**Search over pressure for a target density in Sr2ZrTiO6 (I4/m)**

The question for this part of the work was at what pressure the density of Sr2ZrTiO6 (I4/m) comes to 5.557 g/cm³, within 0.010 g/cm³. We answered it with r2SCAN+rVV10 calculations in the unnamed plane-wave code. Only the settings 0, 2, 4, 6 and 8 GPa were available for runs, and no values between them have been computed.

Our starting point was 2 GPa, where the calculation gave 5.384 g/cm³. Since pressure raises the density, and the value found so far was too low, the search shifted to 6 GPa, where the result was 5.499 g/cm³. The last two runs, joined by a straight line, point to about 8.0 GPa. At 8 GPa, the nearest setting we could use, the calculation gave 5.554 g/cm³. This lies within the tolerance, so the search ended here after three runs.